We seek the biaxial strain in the (110) plane at which the electronic permittivity of GeO2 (rutile) comes to 4.312, within 0.010. Each run is a calculation with PBEsol in Quantum ESPRESSO 7.5. The settings open to calculation are -2.25, -1.5, -0.75 and 0 %.

We begin at 0 %. The result is 4.423.

With the first run at the edge of the range and its value too high, one side of the range is closed. The next run is at -1.5 %. Its value is 4.274.

The target is enclosed by the runs at -1.5 % and 0 %. At -0.75 %, inside that range, the value is 4.345.

No available setting meets the target of 4.312. The two neighbouring settings -1.5 % and -0.75 % give results on either side of it. Both miss the tolerance. The nearest result is that of -0.75 %, which gives 4.345. Linear interpolation places the target at about -1.10 %.

The runs discussed so far are summarised in the table below, in the sequence in which they were performed.

| strain (%) | electronic relative permittivity |
|---|---|
| 0 | 4.423 |
| -1.5 | 4.274 |
| -0.75 | 4.345 |